Target: a mean nearest-neighbour distance of 2.094 Å (tolerance 0.002 Å) for LiRuN (P6_3mc), adjusted through the biaxial strain in the (0001) plane. Method: TPSS, VASP 6.6.1. The computed settings are restricted to 0, +0.8, +1.6 and +2.4 %.

The initial calculation at 0 % yields 2.074 Å. Because stretching a crystal usually moves its atoms apart and the present value is too low, setting +1.6 % was taken next. It gave 2.095 Å. This meets the target within the tolerance, so the search terminates.